Finding the pressure that gives Zr2Al2O7 (C2/m) the wanted lattice parameter b

Task: find the pressure at which the lattice parameter b of Zr2Al2O7 (C2/m) reaches 6.9510 Å, within 0.0200 Å. Each trial is an r2SCAN calculation in VASP 6.6.1. The settings that can be run are 0, 4, 8 and 12 GPa, and nothing in between.

We start at 0 GPa and obtain 7.3004 Å.
So far the result is too high, and it is known that pressure usually shortens the lattice parameters. The search therefore continues with 8 GPa and obtains 6.9858 Å.
Further along the same way, at 12 GPa, the result is 6.8987 Å.
No setting meets the tolerance. The target of 6.9510 Å lies between the results for 8 GPa and 12 GPa, two neighbouring settings, but neither is close enough. The closer one is 8 GPa, with 6.9858 Å. A straight line between the two results reaches 6.9510 Å at about 9.6 GPa.